The aim is to find the share of Ga replaced by Al that brings the volume per atom of GaInAsP (P3m1) to 24.140 Å³ with a tolerance of 0.009 Å³. Calculations are carried out at the PBE+D3(BJ) level in VASP. The search is restricted to the discrete settings 0, 33.3, 66.7 and 100 %.

The search begins at 66.7 %, where the value is 24.090 Å³. The value is too low. Since one run alone does not show which way to proceed, a further run is made at 0 %, which yields 24.220 Å³. A straight line through the last two runs reaches the target at approximately 41 %. The nearest available setting, 33.3 %, gives 24.142 Å³. As this matches 24.140 Å³ within the tolerance, the procedure is complete after three runs.